**Which share of Se replaced by Te puts the density of BaSe (rock salt) where we want it**

We want the share of Se replaced by Te at which BaSe (rock salt) has a density of 5.164 g/cm³, give or take 0.007 g/cm³. The runs below use PBEsol in VASP. You can't pick an arbitrary value here. Runs are possible only at 0, 25, 50, 75 and 100 %.

The run at 25 % is the starting point, and it yields 5.134 g/cm³. This falls short of the target. To find out which way to move, the next run is at 50 %, and it comes out at 5.167 g/cm³. The result is within the tolerance around the target, which ends the search after two runs. Between the runs, 5.164 g/cm³ itself would be hit at around 47.7 %.